**PbS (rock salt): biaxial strain in the (110) plane required for a given mean nearest-neighbour distance**

For PbS (rock salt), the mean nearest-neighbour distance is to be brought to 2.9941 Å, within 0.0005 Å, by choice of biaxial strain in the (110) plane. Each run is a calculation with PET-MAD-S 1.6 in UPET. The calculations are restricted to the settings -0.5, 0, +0.5 and +1 %.

The search begins at 0 %, where the value is 2.9919 Å. With the value too low, the next setting is chosen on the side indicated by physics: stretching a crystal usually moves its atoms apart. This gives +0.5 %, with the result 2.9931 Å. A line through the last two points meets the target at about +0.92 %. The run at +1 %, the nearest setting, yields 2.9944 Å. The result lies within the tolerance, and the search stops here, after three runs.